This entry seeks the biaxial strain in its plane at which In2PBr (single layer) has an electron affinity of 5.49 eV. A deviation of 0.01 eV is accepted. The runs use PBEsol in VASP 6.6.1. Each run must use one of the settings -1.2, 0, +1.2 and +2.4 %.

A first calculation at +1.2 % yields 5.42 eV. This is too low. One run does not show which way to go. A second run at 0 % gives 5.32 eV. The last two runs define a straight line. It meets the target at about +2.0 %. At +2.4 %, the nearest setting, the value is 5.49 eV. This lies within the tolerance, and the search ends.